# Locating the pressure at which GeBiSbSe4 (I-4m2) reaches a set lattice parameter a

The question for GeBiSbSe4 (I-4m2) is which pressure gives a lattice parameter a of 5.667 Å within 0.008 Å. Runs with PBEsol in VASP settle it. Runs are possible only at 0, 1.5, 3, 4.5 and 6 GPa, so the answer is limited to these settings.

A first run at 0 GPa yields 5.712 Å. The value so far is too high. Since pressure usually shortens the lattice parameters, the next run moves to 3 GPa. It gives 5.629 Å. From the last two runs, a linear estimate gives 1.6 GPa. At 1.5 GPa, the closest available setting, the result is 5.668 Å. This is within the tolerance, so the search stops here.